At which pressure does the volume per atom of GaInN2 (P6_3mc) come to 11.947 Å³, give or take 0.030 Å³? We answer this with PBEsol runs in Quantum ESPRESSO. The available settings are limited to 0, 2, 4, 6 and 8 GPa, and the answer must be sought among these.

We started at 0 GPa and got 12.539 Å³. With the value too high and knowing that pressure lowers the volume per atom, we step over to 4 GPa. That run gives 12.225 Å³. From a straight line through the two latest results, the target should be near 7.5 GPa. At 8 GPa, the closest option, the result is 11.957 Å³. That is within the tolerance, so the search stops here after three runs.